The task is to locate the biaxial strain in the (0001) plane for which the in-plane stress of BaO (NiAs type) equals 0.9 GPa, with a tolerance of 0.2 GPa. All runs use MACE-MPA-0 in MACE 0.3.16. Calculations are available only at -1, -0.5, +0.5 and +1 %, so the question can be answered only for these settings.

The first run, at −1 %, gives −1.5 GPa. It is known that more stretching needs more tensile stress. With the current value too low, the search therefore continues at −0.5 %, where the result is −0.8 GPa. The last two runs, joined by a straight line, point to roughly +0.71 %. Since +0.5 % is the nearest setting available, it is calculated next and gives 0.8 GPa. The target is reached at +0.5 %, which gives 0.8 GPa. In total, three runs were made.